We look for a formation energy of -0.6816 eV/atom, within 0.0800 eV/atom, among 8 crystals of four elements. The candidates are calculated one after the other with r2SCAN, run in VASP.

The mean atomic mass is already known for every candidate. It is listed below.

| candidate | mean atomic mass (u) |
|---|---|
| BiSb3Te4Se2 (Imm2) | 124.26 |
| Sc4InBAs6 (P3m1) | 62.92 |
| Fe2CoNi4Pd (P4/mmm) | 63.98 |
| Zr2HfSiO8 (C222) | 43.08 |
| Li2ScInS4 (P222_1) | 37.74 |
| Ta3Nb3GaPt (R-3) | 135.80 |
| YInCd2O5 (P6_3/mmc) | 56.50 |
| CuSnPF (P4/mmm) | 58.06 |

A trend from earlier results guides the choice. Among crystals of four elements, those whose mean atomic mass is higher mostly have a formation energy that is higher. Our first calculation is for YInCd2O5. The formation energy is -2.1195 eV/atom. That is too low, so next we pick a crystal with a higher mean atomic mass: BiSb3Te4Se2, at 124.26 u. It gives 0.0165 eV/atom. We are above the target, so the next crystal should have a lower mean atomic mass. Fe2CoNi4Pd fits, with 63.98 u, and gives -0.0974 eV/atom. The value is above the target. We therefore choose CuSnPF, which has a lower mean atomic mass of 58.06 u, and obtain -0.7300 eV/atom. That value is near enough to the target, and we stop here with this crystal.